# Screening of films that contain oxygen for a prescribed ionisation energy

Sought is the crystal among 15 films that contain oxygen with an ionisation energy of 5.04 eV, within 0.10 eV. The ionisation energy is calculated one candidate at a time with WC in SIESTA. The crystal structures were relaxed with r2SCAN before these calculations.

Earlier calculations give the following values of band gap for the candidates.

| candidate | crystal structure | film | band gap (eV) |
|---|---|---|---|
| ZrGeO4(001) | I4_1/a | 10.5 Å | 3.73 |
| Al3GaO6(11-20) | R-3 | 9.8 Å | 3.41 |
| LaYO3(10-10) | R32 | 5.2 Å | 2.57 |
| MgZnO2(010) | Pmc2_1 | 11.2 Å | 1.87 |
| LiTaO3(11-20) | R3c | 7.8 Å | 3.07 |
| Li2TiO3(010) | C2/c | 12.8 Å | 1.89 |
| NbVO4(110) | I4_1md | 4.7 Å | 0.20 |
| Sr2GaSbO6(100) | I4/m | 8.3 Å | 1.09 |
| MgTi2O5(001) | Cmcm | 10.0 Å | 2.22 |
| ScTaO4(010) | P2/c | 5.7 Å | 4.04 |
| YAlO3(11-20) | R-3c | 10.5 Å | 4.15 |
| CuPbAsO4(010) | P-1 | 11.4 Å | 2.08 |
| SiO2(101) | P4_12_12 | 8.2 Å | 5.68 |
| Mg4ZnO5(100) | C2/m | 17.2 Å | 0.31 |
| AlInO3(11-20) | R3c | 7.7 Å | 1.79 |

In choosing among the candidates, use is made of the observation that, for films that contain oxygen, a larger band gap mostly goes with a higher ionisation energy. The first candidate is ZrGeO4(001), with an ionisation energy of 7.32 eV. Too high. A smaller band gap is chosen next, that of Sr2GaSbO6(100) (1.09 eV), which yields 5.79 eV. The result is too high. NbVO4(110), whose band gap is smaller at 0.20 eV, follows and gives 5.04 eV. With three runs made in total, this crystal is identified as the one sought.